**Which of the crystals that contain antimony has the wanted minimum direct gap**

The question is which of 12 crystals that contain antimony reaches a minimum direct gap of 0.56 eV within 0.02 eV. Each candidate gets its own LDA calculation in PySCF 2.15.1. I used structures relaxed with rev-vdW-DF2 as input for these calculations.

The mean atomic mass is already known for every candidate and is listed below.

| candidate | mean atomic mass (u) |
|---|---|
| Sn2SbS2I3 (Cmc2_1) | 100 |
| ScGe2SbTe5 (P3m1) | 106 |
| GeSb2S4 (R3m) | 63 |
| SnBiSbTe4 (R3m) | 137 |
| GeBiSb3Te7 (P3m1) | 128 |
| Sn2SbS2Br3 (Cmc2_1) | 83 |
| Sn2SbS2Cl3 (Cmc2_1) | 66 |
| GeSb2Te3S (R3m) | 104 |
| GeBiSbTe4 (R3m) | 131 |
| ScGe2SbS5 (P3m1) | 52 |
| Ge2Bi3SbTe8 (Pm) | 137 |
| GaGe2SbS5 (P3m1) | 55 |

Earlier results for crystals that contain antimony show that those with a higher mean atomic mass mostly have a smaller minimum direct gap. I use this to guide the choice.

My first calculation is for Sn2SbS2Cl3. The result is 0.90 eV. The result is too high. Next is ScGe2SbTe5, whose mean atomic mass is higher at 106 u, and it gives 0.40 eV. Drawing a straight line through the two most recent results, the target corresponds to a mean atomic mass of roughly 93 u. Of the candidates left, Sn2SbS2I3 (100 u) is nearest, and its result is 0.57 eV. That matches the target of 0.56 eV, so the search ends here after three runs.